Solution: choosing the biaxial strain in the (001) plane that gives Ta2WMo2 (I4mm) its wanted in-plane stress

Problem: at which biaxial strain in the (001) plane does the in-plane stress of Ta2WMo2 (I4mm) reach 7.2 GPa, within 0.7 GPa? Calculations with PBEsol in Quantum ESPRESSO 7.5 answer this. Only the following settings are available: -1.5, -0.75, +0.75 and +1.5 %.

To begin, +0.75 % is tried, giving 3.6 GPa. Next step: +1.5 %, chosen because the value is too low and more stretching needs more tensile stress. This run gives 7.0 GPa. Since this lies within the tolerance of the target value, no further runs are needed.